The aim was to find the share of Sn replaced by Ge for which Sn2SeS3 (C2) has a band gap of 2.599 eV, to a tolerance of 0.020 eV. Calculations were carried out with r2SCAN in the unnamed code. Runs are available at 0, 25, 50, 75 and 100 % and at no other settings.

We began at 75 %, which yielded 2.416 eV. The result lies below the target. To establish the trend, a second point was calculated at 50 %, giving 2.335 eV. The last step moved in the wrong direction, so the next calculation was made on the other side, at 100 %. It gave 2.588 eV. With this value inside the tolerance, the search was concluded.